We look among 12 crystals of space group R3 for one whose formation energy is -1.6401 eV/atom, to within 0.1000 eV/atom. Each candidate is calculated separately with PBEsol in VASP 6.6.1. The mean atomic mass is known for all candidates. Here it is:

```
candidate	mean atomic mass (u)
Al4CuPt3	94.59
MgZn3Si2Sn2O12	35.30
ScAl2InSe6	68.76
Li7TaO6	23.25
Ti3AlO6	26.66
Pd3RuSi3Ge	72.15
NbVMn2O6	34.97
Y2ScInO6	43.36
LiNbAgBiO6	51.27
Os4Si3Ge	114.73
MgZn5Te6	93.07
HfZn2GeO6	47.79
```

In earlier results for crystals of space group R3, mean atomic mass and formation energy mostly rise together: a higher mean atomic mass, a higher formation energy. That tells us where to look.

1. We start with ScAl2InSe6, which gives -0.9142 eV/atom.
2. Too high. So next a crystal with a lower mean atomic mass: HfZn2GeO6, whose mean atomic mass is 47.79 u. It gives -2.1819 eV/atom.
3. The last two results, on a straight line, point to a mean atomic mass of about 56.75 u. LiNbAgBiO6 is closest with 51.27 u and gives -1.5905 eV/atom.

So this is the crystal we were looking for.